**Among crystals of three elements, a crystal with a given mean nearest-neighbour distance**

To find which of 11 crystals of three elements reaches a mean nearest-neighbour distance of 2.0926 Å within 0.0300 Å, calculations with PBE in Quantum ESPRESSO are made candidate by candidate.

For every candidate the mean atomic mass is already known, as listed below.

| candidate | mean atomic mass (u) |
|---|---|
| CaZrCo10 (P6/mmm) | 60 |
| Sr2FeH6 (Fm-3m) | 26 |
| Si2GeC (P-4m2) | 35 |
| ScAl2N3 (P3m1) | 23 |
| Au4Br3N3 (C2) | 107 |
| TaNbCo2 (P4/mmm) | 98 |
| Al3Co2Rh (P-3m1) | 50 |
| LaAl2Co (Cmmm) | 63 |
| LaY5O9 (Cm) | 48 |
| TaAlO4 (Pc) | 45 |
| Cr5NiTe6 (P-3m1) | 90 |

Since earlier results for crystals of three elements show a higher mean atomic mass mostly going with a larger mean nearest-neighbour distance, the candidates are chosen accordingly.

The first candidate is Sr2FeH6, and its mean nearest-neighbour distance comes out as 1.8450 Å.

Too low a result calls for a higher mean atomic mass, and LaY5O9, with 48 u, gives 2.2709 Å.

By a linear estimate from the last two results, the target corresponds to a mean atomic mass of about 39 u. The closest remaining candidate, Si2GeC at 35 u, gives 2.0781 Å.

Since this is within the tolerance of the target value, this crystal is the one that was looked for, found after three runs.